At which strain along [010] under uniaxial stress does the mean nearest-neighbour distance of W10Si5Ge (Fmm2) come to 2.5243 Å, within 0.0005 Å? I answered this with PET-MAD-S 1.6 calculations in UPET 0.3.1. Runs can be done at 0, +1.2, +2.4 and +3.6 % and at no other setting.

The search began at 0 %, with a result of 2.5141 Å.

The value so far is too low. Since stretching a crystal usually moves its atoms apart, I moved to +2.4 %, which gave 2.5226 Å.

The value moved the right way, not far enough. At +3.6 %, further on, I got 2.5243 Å.

Since this lies within the tolerance, no further runs were needed. The search took three runs in total.